For NbReSi4 (C2/m), which thickness of a film with (100) faces gives a work function of 5.08 eV, within 0.01 eV? Each run is a PBE calculation in VASP 6.6.1. Runs can be made only at 4, 7.9, 11.9 and 15.8 Å. Settings in between cannot be run.

At 7.9 Å, the first run gives 4.84 eV. The result is below the target. To find the direction, a second run is made at 15.8 Å. Result: 5.08 eV. That meets the tolerance, and the search stops after two runs.